## Which of the crystals that contain silicon has the wanted band gap

Here's a search through 10 crystals that contain silicon for a band gap of 2.1 eV (tolerance 0.2 eV). Each band gap is a revTPSS calculation in VASP, done one candidate at a time. Before these calculations, the structures had been relaxed with PBEsol, which is another method.

Known mean atomic mass for all candidates:

| candidate | mean atomic mass (u) |
|---|---|
| Si5SnC6 (R3) | 27.60 |
| SiGeSn2O8 (Pm) | 38.84 |
| Si3GeO8 (P3m1) | 23.74 |
| Ti6TaNbSi8 (Cmmm) | 49.11 |
| CoNiSi4 (P4/mmm) | 38.33 |
| SiGeN2O (P2_1) | 28.95 |
| TiVSi4 (Amm2) | 35.19 |
| Mo2Si3C5 (P3m1) | 33.62 |
| Si3Ge3PbC (Pmm2) | 65.17 |
| Ga2SiGeO7 (Cm) | 32.01 |

Among crystals that contain silicon, the earlier data show mean atomic mass and band gap mostly moving in opposite directions: a higher mean atomic mass usually means a smaller band gap. The choice of candidates follows that. The first candidate is Si3GeO8, and its band gap comes out at 5.1 eV. That's too high, so next is a crystal with a higher mean atomic mass: SiGeSn2O8, at 38.84 u. It gives 1.7 eV. The linear estimate from the last two results is a mean atomic mass of about 37.06 u. CoNiSi4 comes closest among those left, with 38.33 u, and gives 0.0 eV. CoNiSi4 went in the opposite direction to what the mean atomic mass suggested, so the mean atomic mass is only a rough guide. Since the result is below the target, I picked a crystal with a lower mean atomic mass, Si5SnC6 with 27.60 u, and got 2.2 eV. It's within the tolerance, so this is the one. Total: four runs.